## Pressure needed for a given mean nearest-neighbour distance of Sc5C3N (P6_3mc)

This search looks for the pressure at which Sc5C3N (P6_3mc) has a mean nearest-neighbour distance of 2.138 Å, within 0.001 Å. Each run uses MACE-MPA-0 in MACE. Runs are available only at 0, 1.5, 3 and 6 GPa.

The first setting is 0 GPa. It gives 2.148 Å. The last result was too high. The next setting was chosen on the side indicated by a known effect. That effect is that pressure usually brings the atoms closer together. With 1.5 GPa, the value is 2.142 Å. A straight line through the last two runs reaches the target at about 2.5 GPa. The nearest available setting is 3 GPa. It gives 2.137 Å. No further runs are needed. The tolerance is met.